Step by step: matching a target maximum zone-centre phonon frequency without LO shift among crystals of three elements

Here we search among 10 crystals of three elements for a maximum zone-centre phonon frequency without LO shift of 174 cm⁻¹. A result within 20 cm⁻¹ counts as a match. We calculate the candidates one after another with r2SCAN in VASP. Earlier calculations give us the volume per atom of every candidate. These values are collected in the following table.

```
candidate         structure  volume per atom (Å³)
Si2GeC                 Pmm2                  15.5
ZrMoSi                 Pnma                  16.9
HgCdSe2                  Cm                  29.3
In3BiP2               I-4m2                  29.5
GaInBi2                P3m1                  35.4
KCuH3      cubic perovskite                  10.1
ZrBeSi             P6_3/mmc                  14.5
Nb2AsC             P6_3/mmc                  14.4
SnSiO3     cubic perovskite                   9.9
CuAg2Sn             Heusler                  17.5
```

When we choose among the candidates, a pattern from earlier results helps. In crystals of three elements, those with a larger volume per atom mostly have a lower maximum zone-centre phonon frequency without LO shift.

To begin, we calculate Si2GeC and obtain a maximum zone-centre phonon frequency without LO shift of 610 cm⁻¹. To bring the value down, a crystal with a larger volume per atom is needed. In3BiP2, with a volume per atom of 29.5 Å³, gives 298 cm⁻¹. From a straight line through the two most recent results, we aim for a volume per atom of about 35.1 Å³. The nearest candidate left is GaInBi2, at 35.4 Å³, and the calculation gives 176 cm⁻¹. Because this result is within the tolerance, this crystal is the one we were looking for.